The question is which of 16 point defects in crystals that contain oxygen reaches a change in volume per atom of 0.80 %, within 0.20 %. Each candidate is calculated in turn, with r2SCAN+D3(BJ)-ATM in the unnamed code.

The distance to the site's neighbours of every candidate is known from earlier calculations:

```
candidate	crystal structure	defect	mean distance to neighbours (Å)
Cu2O	Pn-3m	12.5% Be	1.535
K3NaSe2O8	P-3m1	Te-doped, cell of 42 atoms	1.813
GeO2	Pbcn	Sn-doped, cell of 24 atoms	2.022
MgO2	Pa-3	Li-doped, cell of 48 atoms	2.096
TiO2	P4_2/mnm	H-doped, cell of 24 atoms	2.107
BaSrZr2O6	I-42m	Hf-doped, cell of 40 atoms	2.085
RuO2	P4_2/mnm	As-doped, cell of 24 atoms	1.880
K2TaNbO6	P4/mmm	Ru-doped, cell of 40 atoms	1.965
Zn3CdO4	P3m1	16.7% Al	1.868
ThO2	I4/mmm	Cl-doped, −2% biaxial strain in the (001) plane, cell of 24 atoms	2.571
Sr3Ti2O7	I4/mmm	Bi-doped, cell of 48 atoms	2.144
MgAl2O4	Cmcm	H-doped, cell of 70 atoms	2.000
Ta2O5	Cmmm	Y-doped, cell of 28 atoms	2.226
SrSiO3	cubic perovskite	Ca-doped, cell of 40 atoms	2.546
ZrO2	P4_2/nmc	Au-doped, cell of 48 atoms	2.001
KNbO3	P4mm	S-doped, cell of 40 atoms	2.330
```

Earlier results for point defects in crystals that contain oxygen show a trend. Those with a larger distance to the site's neighbours mostly have a larger change in volume per atom. This guides the choice of candidates. Ru-doped K2TaNbO6 is calculated first. The change in volume per atom is -0.98 %. The result is too low. Next is a crystal with a larger distance to the site's neighbours: Bi-doped Sr3Ti2O7, with 2.144 Å. It gives 3.38 %. A straight line through the last two results puts the target at a distance to the site's neighbours of about 2.038 Å. Of the candidates left, Sn-doped GeO2 comes nearest with 2.022 Å, and it gives 3.65 %. The result for Sn-doped GeO2 moved away from the target. This goes against the rule of thumb. So the distance to the site's neighbours is not all that counts. The search goes on. Since the value is too high, we look for a smaller distance to the site's neighbours. H-doped MgAl2O4 has 2.000 Å. It gives 0.63 %. With 0.63 %, H-doped MgAl2O4 meets the target. The search ends after four runs.